The aim is to identify which of 11 crystals that contain boron has a lattice thermal conductivity at 300 K of 90 W/(m K), within 20 W/(m K). The lattice thermal conductivity at 300 K is calculated for one candidate at a time, using PET-OMAD-S in UPET 0.3.1. The transverse speed of sound of each candidate is known from earlier calculations and is listed below.

```
candidate  structure  transverse speed of sound (km/s)
InB3N4         P-43m                             5.446
BAsO4            I-4                             3.513
BN          wurtzite                            10.140
Al3BAs4        P-43m                             3.263
AlBN2          P-4m2                             7.012
AlB3As4        P-43m                             3.892
BP          wurtzite                             6.769
MgSnB2O6         R-3                             4.405
In2BP3         I-4m2                             2.844
CaSnB2O6         R-3                             3.795
BPSe4            I-4                             1.960
```

The selection of candidates is guided by earlier results for crystals that contain boron, in which a higher transverse speed of sound mostly goes with a higher lattice thermal conductivity at 300 K.

Starting with Al3BAs4, the result obtained is 60 W/(m K).

Since the result falls short of the target, the next candidate should have a higher transverse speed of sound. BAsO4, at 3.513 km/s, is selected and yields 44 W/(m K).

The result for BAsO4 moved away from the target, contrary to the rule of thumb, which shows that the transverse speed of sound is not the only factor. The search continues. As the result is too low, a candidate with a higher transverse speed of sound is taken next. For AlB3As4 (3.892 km/s), the calculation gives 87 W/(m K).

This crystal is therefore the one sought, and the search ends after three runs.